# Matching a required Young's modulus within a set of crystals that contain hafnium

Our goal is a crystal with a Young's modulus of 226.2 GPa, allowing 10.0 GPa either way. There are 12 crystals that contain hafnium to choose from, and each calculation, done with PET-MAD-S 1.6 in UPET, covers one of them.

The table below lists the volume per atom of each candidate, known from earlier calculations.

```
candidate,structure,volume per atom (Å³)
Hf2GaC,R-3m,16.2
ZrHfTi2N4,I-4m2,10.8
HfSi2Ge2SnN8,Pm,13.0
Zr2HfTiN4,Pmm2,11.4
ZrHf3N4,I4/mmm,11.8
MgHf3N4,Pm-3m,11.3
Hf4AlGa,P4/mcc,19.9
Hf4TeSe2S5,Cm,24.7
HfV3N4,R-3m,9.4
Hf3TaC4,Pm-3m,12.1
HfPbO3,cubic perovskite,14.1
Hf2WCN2,P3m1,11.4
```

For crystals that contain hafnium, earlier results show the volume per atom and the Young's modulus mostly moving in opposite directions, so a larger volume per atom suggests a lower Young's modulus. That guides our choice. First up is ZrHfTi2N4, with a result of 351.9 GPa. Since the result exceeds the target, the next candidate has a larger volume per atom. This is HfPbO3 (14.1 Å³), which gives 225.7 GPa. This crystal meets the target, and we have found it after two runs.